This search asks which of 11 crystals that contain zirconium reaches a formation energy of -1.60 eV/atom, within 0.10 eV/atom. The formation energy is computed for a single candidate at each step, with MACE-MPA-0 in MACE 0.3.16.

The table below lists the mean nearest-neighbour distance for every candidate, taken from earlier calculations.

| candidate | structure | mean nearest-neighbour distance (Å) |
|---|---|---|
| ZrCrN2 | P-3m1 | 2.1726 |
| ZrHfZn2 | P4mm | 2.8166 |
| Zr3GeO8 | I-42m | 1.9701 |
| ZrGe3O8 | C222 | 1.9314 |
| ZrTiGe2 | Pmmn | 2.6774 |
| ZrHf2VN4 | Cmmm | 2.2116 |
| ZrCuN2 | R-3m | 2.2216 |
| Sr2ZrHfO6 | C2/m | 2.1828 |
| ZrHf4C4N | R3m | 2.2972 |
| ZrTi2N3 | C2/m | 2.1083 |
| NaZr2BiO6 | C2/m | 2.0922 |

Earlier results give us a hint for crystals that contain zirconium. Those whose mean nearest-neighbour distance is larger mostly have a formation energy that is higher, so we pick candidates with that in mind. First up is ZrCuN2. Its formation energy is -0.53 eV/atom. Since the result is above the target, we pick a crystal with a smaller mean nearest-neighbour distance, namely Zr3GeO8 (1.9701 Å). It gives -3.10 eV/atom. A straight line through the last two results puts the target at a mean nearest-neighbour distance of about 2.1169 Å. Of the crystals left, ZrTi2N3 comes nearest, at 2.1083 Å, and gives -1.71 eV/atom. We need to go up, so we try a larger mean nearest-neighbour distance: Sr2ZrHfO6 at 2.1828 Å, which gives -3.48 eV/atom. With Sr2ZrHfO6, the result went the wrong way, so the mean nearest-neighbour distance clearly is not the whole story. We keep searching. With the result below the target, the next choice is ZrHf2VN4, which has a larger mean nearest-neighbour distance of 2.2116 Å. Its result is -1.58 eV/atom. This is close enough, so the search ends with this crystal after five runs.